This search seeks the share of Ga replaced by In at which the lattice parameter c of AlGa3AsP3 (R3m) equals 13.18 Å within 0.06 Å, computed with SevenNet-l3i5 in SevenNet. Calculations are available only at 0, 33.3, 66.7, 83.3 and 100 %.

We begin at 83.3 % and obtain 13.72 Å. The result lies above the target. To find the direction, we calculate at 33.3 % and obtain 13.31 Å. Continuing beyond the last setting to 0 % gives 13.03 Å. Between the adjacent settings 0 % and 33.3 %, the result crosses the target of 13.18 Å without either falling within tolerance. 33.3 % is closest, with 13.31 Å. Linear interpolation gives about 18 %.

Below, each run is listed in the order in which it was made.

```
share replaced (%)  c (Å)
83.3                13.72
33.3                13.31
0                   13.03
```